We search 9 crystals that contain cadmium for a formation energy of −0.1436 eV/atom, allowing 0.0300 eV/atom. One candidate at a time is calculated with SevenNet-l3i5 in SevenNet.

For all candidates, the mean atomic mass is known in advance:

| candidate | structure | mean atomic mass (u) |
|---|---|---|
| ZnCdO2 | I4_1/amd | 52 |
| Zn5CdO6 | P3m1 | 45 |
| Cd7SeS6 | R3m | 76 |
| MgZnCd3Te5 | Cm | 106 |
| Mg5Zn3Cd2Te10 | Pm | 91 |
| CdGe2Te3 | P-3m1 | 107 |
| CdS | P6_3mc | 72 |
| ZnCd4HgTe3Se3 | Cm | 111 |
| MgCdTe2 | P-4m2 | 98 |

Earlier results for crystals that contain cadmium show that those with a higher mean atomic mass mostly have a higher formation energy. This guides the choice of the next candidate.

The first candidate is CdS, with a formation energy of −0.6457 eV/atom. This is too low, so the next candidate has a higher mean atomic mass: CdGe2Te3, at 107 u. It gives −0.1403 eV/atom. This is the crystal sought. It was found after two runs.